This entry finds the pressure at which the volume per atom of Na3In (I4/mmm) reaches 23.72 Å³, within 0.30 Å³. Calculations with PBEsol in Quantum ESPRESSO 7.5 supply each value. Only the settings 0, 2, 4 and 6 GPa are available for this search.

The initial setting is 0 GPa, and the result is 28.64 Å³. So far the result is too high, and pressure lowers the volume per atom. The next run therefore uses 2 GPa and yields 25.77 Å³. A linear estimate from the last two runs puts the target near 3.4 GPa. The run at 4 GPa, the closest setting available, gives 23.91 Å³. This result is close enough to 23.72 Å³, and the search ends after three runs.